Which of 13 crystals of space group R3m has a band gap of 3.09 eV, within 0.10 eV? The band gap is calculated with PBE in GPAW 26.7.0, one candidate at a time. Before these calculations, the structures had been relaxed with PBEsol. The mean atomic mass is already known for every candidate:

| candidate | mean atomic mass (u) |
|---|---|
| In2PN | 68.7 |
| Al8Sb3AsP4 | 48.7 |
| Ti3CO8 | 23.6 |
| BaSrNF | 64.5 |
| Hf4Te3SeS4 | 108.7 |
| SbAs | 98.3 |
| Cd2TeSe | 107.8 |
| ZnSnO3 | 46.4 |
| Si3Ge | 39.2 |
| MgAlGa3CdO8 | 35.8 |
| AlBN2 | 16.5 |
| CdHgSeS | 106.0 |
| Pb4Te3Se | 161.3 |

The search relies on a trend seen in earlier results for crystals of space group R3m. Those with a higher mean atomic mass mostly have a smaller band gap. ZnSnO3 is calculated first. The result is 0.00 eV. Since the value is too low, AlBN2 is chosen next for its lower mean atomic mass, 16.5 u. It gives 3.15 eV. This crystal meets the target, which ends the search after two runs.